**Finding a target band gap among crystals that contain lutetium**

We look among 17 crystals that contain lutetium for one with a band gap of 4.404 eV, within 0.200 eV. The band gap is calculated with PBE in Quantum ESPRESSO 7.5, one candidate after another.

As a starting point, earlier calculations supply the formation energy of each candidate, summarised below.

```
candidate          formation energy (eV/atom)
LaLuSc2O6 (R32)                         −3.46
LuScAl2O6 (Fm-3m)                       −2.97
LuFeCoO4 (R3m)                          −1.93
LaLuNb2O8 (C2)                          −3.14
Lu2O3 (R-3c)                            −3.65
LuNbO4 (Cmmm)                           −3.08
LuYGa2O6 (P4/mmm)                       −2.35
LuTaO4 (P2_1)                           −3.24
LuCrFeO4 (R3m)                          −2.22
LuBO3 (R-3c)                            −3.14
NaLuVO4 (I4mm)                          −2.59
LaLuO3 (Pnma)                           −3.55
LuInO3 (I4/mcm)                         −2.14
Lu4S3O3 (Cm)                            −2.68
LuClO (P4/nmm)                          −3.11
LuYTa2O8 (C2)                           −3.27
LuGaO3 (R-3)                            −2.68
```

Earlier results for crystals that contain lutetium show that those with a higher formation energy mostly have a smaller band gap. We use this to guide the choice among the candidates.

1. The first candidate is LuCrFeO4. Its band gap is 0.000 eV.
2. Too low. Following the rule of thumb, we move to a lower formation energy and calculate LaLuO3 (−3.55 eV/atom), which gives 4.523 eV.

The result agrees with the target within the tolerance, so the search ends with this crystal.